Goal: find the biaxial strain in the (100) plane at which the minimum direct gap of TiGeO4 (Cmmm) reaches 1.25 eV, within 0.01 eV. Calculations with PBE in VASP 6.6.1. Only -2, -1, 0, +1 and +2 % are open for calculation.

The first calculation, at 0 %, returns 1.20 eV. Below target. One run does not show which way to go, so -2 % is tried next: 1.31 eV.

Drawing a line through the last two results gives about -0.9 %. At -1 % the result is 1.25 eV. The target is met within tolerance after three runs. No further runs.